Calculations with PBE+D3(BJ) in Quantum ESPRESSO are used to find the biaxial strain in the (0001) plane at which Se (P3_121) has a band gap of 0.43 eV. A deviation of up to 0.02 eV is accepted. The available settings are -2.4, -1.6, -0.8 and 0 %, and no others can be run.

At 0 %, the first value is 0.46 eV. An end setting was tried first, and the value it gave lies above the target. The remaining candidates are therefore all on one side. -1.6 % is next and yields 0.30 eV. The target is enclosed by the runs at -1.6 % and 0 %. The next run, at -0.8 %, lies between them and gives 0.38 eV. The target of 0.43 eV falls between two neighbouring settings, -0.8 % and 0 %. Neither result is close enough. The closer of the two is 0 %, which gives 0.46 eV. Drawing a straight line between the results, the target corresponds to about -0.30 %.